The aim is to find the pressure at which the lattice thermal conductivity at 300 K of Mg2ZnCdO4 (R-3m) reaches 8.19 W/(m K), within 0.40 W/(m K). Calculations with PBEsol in VASP answer this. The set of possible settings was limited to 0, 5, 10 and 15 GPa.

At 0 GPa, the calculation yields 6.97 W/(m K).

Since the first setting lies at one end of the range, a result that is too low leaves only one side open. The search moves to 10 GPa. This run gives 11.02 W/(m K).

Fitting a straight line to the last two runs points to about 3.0 GPa. We take 5 GPa as the nearest option. The result is 9.02 W/(m K).

Between 0 GPa and 5 GPa there is no further setting to try. The target of 8.19 W/(m K) falls between their results, yet neither is close enough. Of the two, 5 GPa comes closest with 9.02 W/(m K). A straight line through both results crosses the target at roughly 3.0 GPa.